**A target electron affinity among sheets that contain tin**

We searched 8 sheets that contain tin for one with an electron affinity of 4.1 eV, within 0.1 eV, computing the electron affinity of each candidate in turn with MS2 in GPAW. The crystal structures had been relaxed beforehand with PBEsol.

The table below lists the band gap of each candidate, as known from earlier calculations.

\begin{tabular}{lr}
\hline
candidate & band gap (eV) \\
\hline
Hf3SnSe7S & 0.441 \\
CrSnTe3 & 0.303 \\
SnSe & 0.821 \\
SnBr2 & 2.374 \\
GeSnSe4 & 0.464 \\
SnBi2Te4 & 0.778 \\
ZrSnS4 & 0.677 \\
SnO & 3.193 \\
\hline
\end{tabular}

Since sheets that contain tin with a larger band gap have mostly shown a smaller electron affinity in earlier results, the candidates are chosen with this in mind.

The search began with Hf3SnSe7S, with a result of 5.5 eV. Since the result is too high, we chose SnBr2, whose band gap is larger at 2.374 eV, and obtained 4.1 eV. The result falls within the tolerance, so this is the crystal the search was looking for.